For AlPd6BBi (P-6), which strain along [0001] under uniaxial stress gives a density of 11.202 g/cm³, to within 0.006 g/cm³? Calculations with PBEsol, run in VASP 6.6.1, will tell us. Calculations can only be run at the following settings: -3.6, -2.4, -1.2 and 0 %.

We start at 0 %, which gives 11.135 g/cm³. Our value is too low. It is known that stretching a crystal usually lowers its density, so the search continues with -1.2 %. This gives 11.162 g/cm³. That moved the value the right way, though not far enough. Going further, to -2.4 %, gives 11.191 g/cm³. The last step went in the right direction but not far enough, so the next run is at -3.6 %. It gives 11.219 g/cm³. The search ends without a match. Settings -3.6 % and -2.4 % are neighbours and their results lie on either side of 11.202 g/cm³, but both miss the tolerance. Of the two, -2.4 % comes closest with 11.191 g/cm³. Joining the two results with a straight line gives an estimate of about -2.9 % for the target.